Using the unnamed code and PBE, we sought the share of Te replaced by Se at which the mean nearest-neighbour distance of HgTe (zinc blende) comes to 2.798 Å, with a tolerance of 0.008 Å. We can run at 0, 25, 50, 75 and 100 % and at no other setting.

A first calculation at 100 % yields 2.711 Å. Since the first run was already at an end of the range and came out too low, all remaining settings lie on one side. 50 % is next and gives 2.770 Å. A linear estimate from the last two runs puts the target at about 26 %, so we run the closest setting, 25 %, and get 2.797 Å. The result is within tolerance, which ends the search after three runs.